### Searching crystals that contain hafnium for a given volume per atom

I ask which of 9 crystals that contain hafnium has a volume per atom of 8.625 Å³, within 0.500 Å³, and calculate the volume per atom for one candidate at a time with PET-OMAD-S+D3(BJ) in UPET. The mean atomic mass of each candidate is already known and is listed below.

```
candidate   structure  mean atomic mass (u)
SrHfTiPbO6       Pmmm                    62
Zr3HfO8          Pmm2                    48
HfSiO4          F-43m                    45
HfTiO4       I4_1/amd                    48
HfTiPb2O6        I4mm                    74
HfCl4            P2/c                    64
Li8HfO6           R-3                    22
HfGe3O8          Cmmm                    44
ZrHfPb2S6      Pmc2_1                    88
```

Earlier results for crystals that contain hafnium show that those with a higher mean atomic mass mostly have a larger volume per atom, and I use this to guide the choice.

1. The first candidate is SrHfTiPbO6, and its volume per atom comes out as 12.624 Å³.
2. That is too high, so I turn to a crystal with a lower mean atomic mass: Zr3HfO8, whose mean atomic mass is 48 u. It gives 10.810 Å³.
3. To bring the value down I take HfGe3O8, whose mean atomic mass of 44 u is lower. It yields 10.049 Å³.
4. Since the result lies above the target, I choose a candidate with a lower mean atomic mass. It is Li8HfO6 (22 u), and the result is 8.385 Å³.

The search is complete after four runs, since this is the crystal sought.